## Selection by minimum direct gap within a set of crystals of space group P3m1

The aim was to find, among 12 crystals of space group P3m1, a crystal whose minimum direct gap equals 0.521 eV to within 0.050 eV. Each candidate was calculated in turn using r2SCAN in GPAW 26.7.0. The crystal structures used in these calculations had previously been relaxed with PBE+D3(BJ). The mean atomic mass, which is already known for every candidate, is listed below.

```
candidate   mean atomic mass (u)
LaGaTe3                   118.29
Ga2SeS                     62.62
Ga4TeSe2S                  74.56
PtSn2Se2S4                 79.85
Mo2Te2SeS                  93.02
WMo3TeS7                   68.64
Ga3InS4                    56.53
GaInSe2                    85.62
Mo2TeSe2S                  84.92
ScGaS3                     42.17
Al3Ga5S8                   42.88
Ga4TeSeS2                  68.70
```

For crystals of space group P3m1, previous calculations indicate that those with a higher mean atomic mass mostly have a smaller minimum direct gap, and the next candidate was chosen on this basis.

1. The first candidate, Al3Ga5S8, gave a minimum direct gap of 2.532 eV.
2. With the result above the target, the search moved to Mo2Te2SeS, whose mean atomic mass is higher at 93.02 u, and obtained 1.136 eV.
3. Fitting a straight line to the last two results suggests a mean atomic mass of roughly 115.11 u. LaGaTe3, at 118.29 u, is the closest of the candidates left and gave 0.502 eV.

The target is met by LaGaTe3, with a value of 0.502 eV, after three runs.